At which biaxial strain in the (110) plane does BAs (zinc blende) have a lattice thermal conductivity at 300 K of 1236.7 W/(m K)? A deviation of up to 3.0 W/(m K) is accepted. The search uses PBEsol calculations run in GPAW 26.7.0. Only the settings -1, 0, +1 and +2 % are available for runs.

A first run at 0 % gives 1228.5 W/(m K). The value is too low. A single run cannot show the direction. So a second run is made at -1 %, giving 1237.2 W/(m K). This matches the target of 1236.7 W/(m K) closely enough. The search ends.